To find which of 13 crystals that contain barium comes within 9.0 GPa of an elastic constant C11 of 36.5 GPa, I ran CHGNet 0.3.0 in the chgnet package for one candidate at a time.

Earlier calculations already give the mean nearest-neighbour distance of every candidate. They are listed below.

```json
[
  {"candidate": "Ba2Fe2Se2OF2", "structure": "I4/mmm", "mean nearest-neighbour distance (Å)": 2.508},
  {"candidate": "Ba2TaFeO6", "structure": "P4/mmm", "mean nearest-neighbour distance (Å)": 2.169},
  {"candidate": "BaSrMn2O6", "structure": "P-6m2", "mean nearest-neighbour distance (Å)": 2.111},
  {"candidate": "BaSnSO2", "structure": "P4/mmm", "mean nearest-neighbour distance (Å)": 2.394},
  {"candidate": "Ba2Fe2H2Se2O", "structure": "I4/mmm", "mean nearest-neighbour distance (Å)": 2.492},
  {"candidate": "BaCoCO2", "structure": "P4/mmm", "mean nearest-neighbour distance (Å)": 2.138},
  {"candidate": "BaZrFe2O6", "structure": "R3", "mean nearest-neighbour distance (Å)": 2.075},
  {"candidate": "BaIn2As2", "structure": "P6_3/mmc", "mean nearest-neighbour distance (Å)": 2.904},
  {"candidate": "Ba2VFeO6", "structure": "P4/mmm", "mean nearest-neighbour distance (Å)": 2.124},
  {"candidate": "Ba2NbFeO6", "structure": "P4/mmm", "mean nearest-neighbour distance (Å)": 2.180},
  {"candidate": "Ba2Fe2Se2Cl2O", "structure": "I4/mmm", "mean nearest-neighbour distance (Å)": 2.720},
  {"candidate": "BaCd2Sb2", "structure": "P-3m1", "mean nearest-neighbour distance (Å)": 3.078},
  {"candidate": "BaTaO3", "structure": "cubic perovskite", "mean nearest-neighbour distance (Å)": 2.237}
]
```

Earlier results for crystals that contain barium point to a rule that holds for most of them: a larger mean nearest-neighbour distance goes with a lower elastic constant C11. The candidates were picked on that basis.

1. The first candidate is Ba2NbFeO6, with an elastic constant C11 of 247.8 GPa.
2. The result is above the target, so I took BaCd2Sb2, with a larger mean nearest-neighbour distance of 3.078 Å. It gives 24.5 GPa.
3. Since the value is too low, the next choice is BaIn2As2, whose mean nearest-neighbour distance is smaller at 2.904 Å. The result is 32.2 GPa.

That meets the target of 36.5 GPa, and the search stops after three runs.